We looked for a crystal among 9 films that contain silicon whose work function is 4.808 eV, with a tolerance of 0.060 eV. Each candidate was calculated in turn with PBEsol in SIESTA. From earlier calculations we already know the mean nearest-neighbour distance for every candidate. These values are shown here:

<table>
<tr><th>candidate</th><th>crystal structure</th><th>film</th><th>mean nearest-neighbour distance (Å)</th></tr>
<tr><td>TiSi2(001)</td><td>Cmcm</td><td>5.4 Å</td><td>2.4933</td></tr>
<tr><td>BaSi2(11-20)</td><td>CdI2 type</td><td>8.2 Å</td><td>2.7425</td></tr>
<tr><td>CoNiSi4(100)</td><td>C2/m</td><td>12.3 Å</td><td>2.2916</td></tr>
<tr><td>TiPtSi2(100)</td><td>Pmn2_1</td><td>4.0 Å</td><td>2.4553</td></tr>
<tr><td>FeRu2Si(110)</td><td>Heusler</td><td>6.3 Å</td><td>2.4906</td></tr>
<tr><td>TiVSi4(010)</td><td>Amm2</td><td>3.5 Å</td><td>2.4808</td></tr>
<tr><td>TiRuSi(001)</td><td>–</td><td>7 Å, Si at the surface</td><td>2.4142</td></tr>
<tr><td>Pt2SiSn(100)</td><td>Pmn2_1</td><td>3.6 Å</td><td>2.4564</td></tr>
<tr><td>PdPtSi(100)</td><td>I-4m2</td><td>10.1 Å</td><td>2.4194</td></tr>
</table>

Among films that contain silicon, earlier results show that a smaller work function is mostly found where the mean nearest-neighbour distance is larger. This guided our choice.

1. First we calculated BaSi2(11-20): 2.921 eV.
2. Since this is too low, the next candidate should have a smaller mean nearest-neighbour distance. We chose TiRuSi(001) (2.4142 Å) and got 3.418 eV.
3. This is lower than we want, so we went to CoNiSi4(100), whose mean nearest-neighbour distance of 2.2916 Å is smaller. We get 4.879 eV.

That is where we had to stop. Our results and the search rule point to a mean nearest-neighbour distance somewhere between 2.2916 Å and 2.4142 Å, and none of the candidates left on the list sits in that range. CoNiSi4(100) came closest, with 4.879 eV.